Which value of the thickness of a film with (001) faces gives InN (rock salt) the wanted mean nearest-neighbour distance

We sought the thickness of a film with (001) faces at which the mean nearest-neighbour distance of InN (rock salt) reaches 2.2899 Å, within 0.0010 Å. The mean nearest-neighbour distance was calculated with PBEsol in Quantum ESPRESSO. Only 4.7, 9.3, 14 and 18.6 Å are available as settings for the runs.

Starting at 14 Å, we obtain 2.3072 Å. This is too high. To find the direction, we made a second run at 9.3 Å, which gives 2.3012 Å. The step was in the right direction but too short. A run at 4.7 Å gives 2.2892 Å. This meets the target within the tolerance. The search required three runs.